The aim was a maximum zone-centre phonon frequency without LO shift of 163.90 cm⁻¹ for CdTe (zinc blende), within 1.00 cm⁻¹, by adjusting the pressure. All runs were PBEsol calculations in VASP 6.6.1. Bear in mind that the only settings available for runs are 0, 1, 2 and 4 GPa.

Starting at 0 GPa, I obtained 141.69 cm⁻¹. The first run used a setting at one end of the range, and its result was too low. That leaves only the settings on one side, so I tried 2 GPa next, which gave 153.05 cm⁻¹. Drawing a straight line through the last two results gives about 3.9 GPa for the target. The closest setting I could use was 4 GPa, and there the result was 163.40 cm⁻¹. So 4 GPa does the job, giving 163.40 cm⁻¹ against the target of 163.90 cm⁻¹, and it took three runs.